The question for CdS (zinc blende) is which share of S replaced by Se gives a band gap of 0.34 eV within 0.03 eV. Runs with LDA in Elk 10.4.9 settle it. Structures used here come from earlier relaxations with PBEsol. Runs are possible only at 0, 25, 50, 75 and 100 %, so the answer is limited to these settings.

We start at 0 % and obtain 0.86 eV.

Run one was made at the edge of the available settings. Its value was too high, which leaves settings on one side only. Setting 25 % comes next and gives 0.69 eV.

A straight line through the last two runs reaches the target at about 76 %. The nearest available setting is 75 %, which gives 0.43 eV.

The straight line through the last two results meets the target at roughly 92 %. Running at the nearest setting, 100 %, gives 0.32 eV.

The result is close enough to 0.34 eV, and no further runs are needed.